The question is at which share of Co replaced by Ni the Debye temperature of CoSi2 (fluorite) reaches 577.05 K, within 3.00 K. We answer it with PET-OMAD-S calculations in UPET. Only the settings 0, 25, 50, 75 and 100 % can be used here, so any value in between has to be judged from these runs.

Starting at 100 %, we obtain 453.05 K. Starting from an extreme setting, the first result was too low. Settings on that side are exhausted by definition, so we move inward to 50 %. The result there is 565.79 K. The last change helped but fell short. Pushing on to 0 % yields 582.27 K. A straight line through the last two runs reaches the target at about 16 %. The nearest available setting is 25 %, which gives 575.34 K. That result is close enough to the target, and the search ends.